The question is at which strain along [11-20] under uniaxial stress the volume per atom of InAlSb2 (P3m1) reaches 32.510 Å³, within 0.020 Å³. I answered it with r2SCAN calculations in VASP 6.6.1. We can run the calculations at -0.75, 0, +0.75 and +1.5 % and at no other setting.

The first run, at 0 %, gives 32.260 Å³. So far the value is too low. The next setting follows from the fact that stretching a crystal usually gives it more volume, which points to +1.5 %. Its result is 32.501 Å³. The value is acceptably close to 32.510 Å³, so no further runs are needed.